Calculations with PBEsol in VASP are used to find out at which strain along [111] under uniaxial stress the density of Fe (bcc) equals 8.625 g/cm³, to within 0.005 g/cm³. Runs are available only at the following settings: -2.4, -1.6, -0.8 and 0 %.

Starting at 0 %, the calculation returns 8.590 g/cm³.

The next setting follows from the fact that stretching a crystal usually lowers its density. Since the value so far is too low, the run is made at −1.6 %, and the result is 8.660 g/cm³.

A linear estimate from the last two results places the target near −0.80 %. The next run is therefore at −0.8 %, the closest setting available, and it gives 8.624 g/cm³.

That is close enough to the target of 8.625 g/cm³, and the search stops after three runs.